Picking a candidate from crystals that contain boron with a given elastic constant C11

The question is which of 10 crystals that contain boron has an elastic constant C11 of 218 GPa, within 9 GPa. The elastic constant C11 is calculated with PET-OMat-S in UPET 0.3.1, one candidate at a time. From earlier calculations we already know the formation energy of each candidate:

```
candidate	structure	formation energy (eV/atom)
Ta2B	CdI2 type	-0.40
BSb	wurtzite	0.39
Ti6SiSnB	P-6	-0.52
BSbN2	R3m	0.35
Hf6Sn2B	P-62m	-0.37
Ti2CrB2	P4/mbm	-0.66
LaBC	I4mm	0.10
B3AsN4	P-43m	0.04
ZrTi3B8	P6/mmm	-1.00
Fe5GeB2	I4/mcm	-0.24
```

Among crystals that contain boron, a higher formation energy has mostly gone together with a lower elastic constant C11 in earlier results, and we can use that to pick candidates. The first candidate is Fe5GeB2, and its elastic constant C11 comes out at 309 GPa. That is too high, so the next candidate should have a higher formation energy: B3AsN4, with 0.04 eV/atom. It gives 297 GPa. To bring the value down, the next candidate needs a higher formation energy. That is BSbN2, with 0.35 eV/atom, which gives 340 GPa. That goes against the rule of thumb: BSbN2 is further from the target, so the formation energy alone doesn't decide it. We are above the target, so I chose BSb, which has a higher formation energy (0.39 eV/atom). The calculation gives 218 GPa. So this crystal is the one, found after four runs.